For MnSnN2 (P3m1), the biaxial strain in the (0001) plane is sought at which the maximum atomic spin moment equals 2.27 μB within 0.02 μB. All runs use LDA in SIESTA 5.4.2. All structures were first relaxed with rev-vdW-DF2. Runs exist for -1.5, -0.75, 0, +0.75 and +1.5 % only.

At 0 %, the starting point, the result is 2.11 μB. This is too low. A single run does not show which way to go, so a second run is made at +1.5 %. It gives 2.27 μB. That result meets the target of 2.27 μB within the tolerance, so no further runs are needed.